The question is at which biaxial strain in the (11-20) plane the band gap of AlGaInN3 (P3m1) reaches 1.271 eV, within 0.003 eV. This can be answered with calculations using PBE in VASP. Only the following settings can be run: -1.5, -0.75, 0, +0.75 and +1.5 %.

The first run, at +1.5 %, gives 1.086 eV.

The first run used a setting at one end of the range, and its value came out too low. That leaves only the settings on one side, so the next run uses 0 %. It gives 1.250 eV.

The change was in the right direction, only too small. Continuing to -1.5 % gives 1.277 eV.

Going between -1.5 % and 0 %, where the target must lie, the run at -0.75 % gives 1.270 eV.

That is within tolerance of the target, so the search stops here.